**Locating a wanted electron affinity among films that contain tin**

This entry identifies which of 9 films that contain tin has an electron affinity of 3.493 eV, within 0.060 eV. It calculates the electron affinity for one candidate at a time with PBEsol in SIESTA. Before these calculations, a relaxation with r2SCAN fixed the crystal structures.

For each candidate, the band gap is already known from earlier calculations:

| candidate | crystal structure | film | band gap (eV) |
|---|---|---|---|
| BaSnS2(010) | P2_1/c | 6.0 Å | 2.1 |
| Sn3TeSeS(11-20) | P3m1 | 8.5 Å | 0.8 |
| NaSnP(11-20) | P6_3mc | 7.9 Å | 1.0 |
| GeSn(10-10) | wurtzite | 11.2 Å, H-capped | 0.4 |
| SnC(110) | zinc blende | 7.1 Å, H-capped | 2.1 |
| Si2Ge3Sn(11-20) | P3m1 | 4.1 Å, H-capped | 2.1 |
| SrSnS2(010) | P2_1/c | 11.7 Å | 1.6 |
| WSnO4(110) | I4_1md | 9.5 Å | 1.9 |
| SrAlSnH(11-20) | P3m1 | 8.9 Å | 0.4 |

The search relies on a trend from earlier results for films that contain tin: where the band gap is larger, the electron affinity is mostly smaller. Starting with NaSnP(11-20), the search obtains 2.485 eV. The result falls short of the target. The search moves to a smaller band gap and takes GeSn(10-10) (0.4 eV), which gives 3.832 eV. Since the value lies above the target, the search picks Sn3TeSeS(11-20), whose band gap of 0.8 eV is larger. It gives 3.674 eV. The search ends without a match. The results so far and the rule that guides the search place the wanted crystal at a band gap between 0.8 eV and 1.0 eV, but no untried candidate falls in that range. The closest result belongs to Sn3TeSeS(11-20), at 3.674 eV.